Aim: find the biaxial strain in the (010) plane at which TiO2 (Pbcn) has a band gap of 2.379 eV, within 0.020 eV. Method: PBE, run in VASP. The choice is restricted to -3, -1.5, 0, +1.5 and +3 %.

The search begins at -1.5 %, which gives 2.604 eV. Too high. The direction is not yet known, so a second run is made at 0 %. It gives 2.577 eV. The last step went the right way but not far enough. Next is +3 %, which gives 2.183 eV. Drawing a straight line through the last two results puts the target near +1.5 %. At +1.5 %, the nearest available, the value is 2.392 eV. That meets the target of 2.379 eV within the tolerance, so no further runs are needed.